This section locates, by PET-OMat-S calculations in UPET, the biaxial strain in the (0001) plane for which the density of Li2TaNbO6 (R-3) equals 5.97 g/cm³ within 0.01 g/cm³. Calculations are available only at -2, -1, 0, +1 and +2 %.

Starting at 0 %, we obtain 5.82 g/cm³.

The value so far is too low. Since stretching a crystal usually lowers its density, the next run used -2 %, which gave 5.97 g/cm³. This value falls within the tolerance, and no further runs are needed.